This section looks for the pressure that gives GeO2 (rutile) a band gap of 1.98 eV, within 0.03 eV. All runs use PBEsol+D3(BJ) in GPAW 26.7.0. Calculations are available only at 0, 3, 6, 9 and 12 GPa.

A first calculation at 6 GPa yields 1.86 eV. The value so far is below the target. The direction of change is not yet known. A second run at 0 GPa gives 1.58 eV. A linear estimate from the last two runs puts the target near 8.6 GPa. The closest setting that can be used is 9 GPa. The run there gives 2.00 eV. The tolerance is met. The search took three runs in total.